### Search for a density target among crystals of space group R3m that contain selenium

This section searches 8 crystals of space group R3m that contain selenium for a density of 6.10 g/cm³ within 0.06 g/cm³, calculating one candidate after another with PBE+D4 in CP2K.

The mean atomic mass of each candidate, known beforehand, is given in the table.

<table>
<tr><th>candidate</th><th>mean atomic mass (u)</th></tr>
<tr><td>Cd5Se2S3</td><td>82</td></tr>
<tr><td>In4TeSeS2</td><td>91</td></tr>
<tr><td>InSbSe3</td><td>95</td></tr>
<tr><td>Al4TeSeS2</td><td>47</td></tr>
<tr><td>Ga4TeSeS2</td><td>69</td></tr>
<tr><td>GaInSe2</td><td>86</td></tr>
<tr><td>GaTlTeSe</td><td>120</td></tr>
<tr><td>As2Te2Se</td><td>97</td></tr>
</table>

In earlier results for crystals of space group R3m that contain selenium, the density mostly rises with the mean atomic mass: a higher mean atomic mass goes with a higher density. The candidates are chosen accordingly.

Run 1: GaTlTeSe, 6.67 g/cm³. The value is above the target, which calls for a lower mean atomic mass. As2Te2Se, at 97 u, gives 6.36 g/cm³. From a straight line through the two latest results, the mean atomic mass sought is about 78 u, so Cd5Se2S3, whose mean atomic mass of 82 u is nearest among those remaining, is calculated next. It gives 5.07 g/cm³. A straight line through the last two results puts the target at a mean atomic mass of about 94 u. Of the crystals left, InSbSe3 comes nearest, with 95 u, and gives 6.08 g/cm³. The tolerance is met, and this crystal is the one looked for. The search took four runs.